### Reaching a chosen net spin moment per atom in Co (hcp) by adjusting the thickness of a film with (0001) faces

We determine the thickness of a film with (0001) faces at which the net spin moment per atom of Co (hcp) reaches 1.72 μB within 0.01 μB, using LDA calculations in GPAW 26.7.0. Crystal structures were relaxed beforehand with PBEsol. Runs are available at 4, 7.9, 11.9 and 15.8 Å and at no intermediate values.

At 11.9 Å, the initial calculation yields 1.57 μB. This is too low, and one run does not indicate the direction, so a second run at 4 Å follows. It gives 1.72 μB. With 1.72 μB at 4 Å, the target of 1.72 μB is reached in two runs.